Screening crystals that contain selenium by longitudinal speed of sound

The question is which of the 9 crystals that contain selenium reaches a longitudinal speed of sound of 4.47 km/s within 0.05 km/s. Each candidate gets its own calculation with PET-OMAD-S in UPET.

The table below gives the volume per atom of each candidate, taken from earlier calculations.

| candidate | structure | volume per atom (Å³) |
|---|---|---|
| Pb4TeSeS2 | R3m | 28.20 |
| La4PSe3 | Pm-3m | 27.20 |
| Na3SbSe4 | I-43m | 25.38 |
| Ga2TeSeS | Cc | 26.65 |
| MgHg2SeS2 | I-4m2 | 25.38 |
| GaInSe2 | Pmn2_1 | 23.97 |
| Rb6Te2Se | Immm | 47.10 |
| Mg4ZnHgSe2S4 | Cm | 23.48 |
| Zn3CdSe4 | Cm | 23.76 |

In crystals that contain selenium, volume per atom and longitudinal speed of sound mostly move in opposite directions, according to earlier results. So a larger volume per atom points to a lower longitudinal speed of sound. This guides the choice.

The search starts with Pb4TeSeS2, whose longitudinal speed of sound is 3.16 km/s. Since this falls short of the target, the search moves to a smaller volume per atom. Mg4ZnHgSe2S4 has 23.48 Å³ and gives 4.49 km/s. This crystal meets the target of 4.47 km/s. The search stops here.